This example asks at which biaxial strain in the (0001) plane the strain normal to the plane of In2Se3 (P-3m1) equals -1.53 %, to within 0.30 %. We answer it by calculations in VASP 6.6.1 with PBE+D3(BJ). Calculations are available only at the following settings: -3, -1.5, +1.5 and +3 %.

The search begins at +3 %, where the result is -2.74 %. The value so far is too low. Since a crystal that is stretched in a plane usually gets thinner across it, the next setting should lie on the side this indicates, so we try -1.5 %. It gives 1.29 %. From a straight line through the two most recent results, the target lies at about +1.6 %. So the next run is at +1.5 %, the nearest available setting. It gives -1.37 %. This lies close enough to the target, and we stop here.